This section describes how I searched for the thickness of a film with (010) faces at which the surface energy of Al3Ni (C2/m) equals 1.31 J/m² within 0.01 J/m², with calculations at the PBEsol level in GPAW. Only 4.2, 5.6, 6.9 and 8.3 Å can be used as settings.

Starting at 6.9 Å, I obtain 1.35 J/m². The first result exceeds the target. To find out which way to go, I made a second run at 5.6 Å and obtained 1.40 J/m². That moved the result away from the target, so the next run was on the other side, at 8.3 Å. It yields 1.31 J/m². The value is within the tolerance, so the search was complete after three runs.

The following table gives the complete sequence of runs described above.

| thickness (Å) | surface energy (J/m²) |
|---|---|
| 6.9 | 1.35 |
| 5.6 | 1.40 |
| 8.3 | 1.31 |